Here is the search for a maximum zone-centre phonon frequency without LO shift of 269.17 cm⁻¹, within 20.00 cm⁻¹, among 10 crystals of space group P6/mmm. Each candidate was calculated in turn with PET-OMat-S in UPET. From calculations done before, the bulk modulus of each candidate is as follows:

```json
[
  {"candidate": "PrRh3C2", "bulk modulus (GPa)": 211.7},
  {"candidate": "SrNi5", "bulk modulus (GPa)": 114.0},
  {"candidate": "Mg2WB6", "bulk modulus (GPa)": 192.9},
  {"candidate": "ZrB2", "bulk modulus (GPa)": 226.5},
  {"candidate": "LaAg2", "bulk modulus (GPa)": 49.8},
  {"candidate": "YAl3Ag2", "bulk modulus (GPa)": 86.5},
  {"candidate": "CaHfPd10", "bulk modulus (GPa)": 134.3},
  {"candidate": "CaHfCu10", "bulk modulus (GPa)": 113.7},
  {"candidate": "LaYAl4Rh6", "bulk modulus (GPa)": 136.3},
  {"candidate": "NaLaCu10", "bulk modulus (GPa)": 91.9}
]
```

For crystals of space group P6/mmm, previous results suggest that the bulk modulus and the maximum zone-centre phonon frequency without LO shift mostly rise together. Candidates with a higher bulk modulus should therefore have a higher maximum zone-centre phonon frequency without LO shift, and I chose on that basis. First up was CaHfCu10, with a result of 314.27 cm⁻¹. To bring the value down, I chose NaLaCu10, with a lower bulk modulus of 91.9 GPa, and it gave 275.38 cm⁻¹. That puts it within the tolerance, so I stopped the search with this crystal.